Question: which of 13 crystals that contain gallium has a mean nearest-neighbour distance of 2.1109 Å, within 0.0200 Å? The mean nearest-neighbour distance is calculated with revPBE in GPAW, one candidate at a time. For all candidates, the mean atomic mass is already available:

```
candidate     structure  mean atomic mass (u)
YAl2GaN4           P3m1                 33.58
Al3GaSb4          P-43m                 79.71
ScAlGaN3           I4mm                 30.61
TaGaC2             P3m1                 68.67
Ga3AlN4            P3m1                 36.52
Ga3AlAs4           P3m1                 66.98
Ga8As7P              Cm                 69.58
AlGaInN3           Imm2                 42.26
GaInN2             P3m1                 53.14
GaAlN2            P-4m2                 31.18
GaP         zinc blende                 50.35
AlGa3As2P2         Amm2                 55.99
Al2GaAsP2          Imm2                 43.43
```

For crystals that contain gallium, a higher mean atomic mass has mostly gone with a larger mean nearest-neighbour distance in earlier results, and the choice follows this.

The search starts with ScAlGaN3, which gives 2.0647 Å. The result is below the target. A higher mean atomic mass is needed, so YAl2GaN4 (33.58 u) comes next and gives 1.9739 Å. Here the rule of thumb fails: YAl2GaN4 moved the result away from the target. Mean atomic mass is not the whole story. The search goes on. To raise the result, the next crystal has a higher mean atomic mass: AlGaInN3, 42.26 u, giving 2.1075 Å. This crystal meets the target 2.1109 Å, and the search ends.